The target is a formation energy of -0.196 eV/atom, within 0.020 eV/atom. The candidates are 12 crystals that contain tungsten. Each run uses PET-MAD-S 1.6+D3(BJ) in UPET 0.3.1 on one candidate. The following table gives the volume per atom of each candidate. The values come from earlier calculations.

```
candidate	volume per atom (Å³)
W2TeSe3 (P-3m1)	21.838
WMoS4 (C2/m)	17.870
W2Mo2Te5S3 (Pm)	23.055
W2MoSe2S4 (Cm)	18.730
Cu2WSe2S2 (Fmm2)	22.221
WSeS (P-3m1)	19.314
Cu2WSe2S2 (Cmm2)	22.655
W2Mo2TeSe7 (P3m1)	21.296
W3TeS5 (Cm)	19.352
WMoTe4 (P-6m2)	25.722
W2TeSe2S (P3m1)	21.046
W2TeSe3 (C2/m)	21.931
```

The choice of candidates is guided by earlier results. For crystals that contain tungsten, those with a larger volume per atom mostly have a higher formation energy.

Candidate 1 is W3TeS5, with a formation energy of -0.848 eV/atom. Too low a value calls for a larger volume per atom. The next candidate is WMoTe4, at 25.722 Å³. The result is -0.200 eV/atom. The target of -0.196 eV/atom is reached within the tolerance. This crystal is the answer, found after two runs.